Finding a crystal with the wanted elastic constant C44 among crystals that contain lithium

The aim is to find, among 10 crystals that contain lithium, one whose elastic constant C44 is 61.31 GPa to within 2.00 GPa. Each candidate is calculated in turn with AM05, using SIESTA.

From earlier calculations, the volume per atom is already known for every candidate:

```
candidate     structure  volume per atom (Å³)
LiAg7             Fm-3m                16.554
CsLiCrO4          F-43m                19.201
LiAl              Fd-3m                15.836
Li2TaSbO6           R-3                10.771
LiGa2Pd         Heusler                14.193
LiBiCl6             R-3                24.520
LiAl5S8           F-43m                18.012
LiAu          CsCl type                14.385
NaLiHgTe2         P-4m2                30.098
LiAlGe     half-Heusler                17.894
```

Past results for crystals that contain lithium point the way: a larger volume per atom has mostly come with a lower elastic constant C44, and the choice follows from that.

First up is NaLiHgTe2, with an elastic constant C44 of 9.33 GPa. That is too low, so a crystal with a smaller volume per atom is next: CsLiCrO4, whose volume per atom is 19.201 Å³. It gives 14.82 GPa. Below the target. Li2TaSbO6 has a smaller volume per atom, 10.771 Å³, and gives 114.76 GPa. The linear estimate from the last two results is a volume per atom of about 15.280 Å³. We take LiAl, at 15.836 Å³ the nearest one left, and get 61.27 GPa. That fits the target of 61.31 GPa, so this crystal is the answer.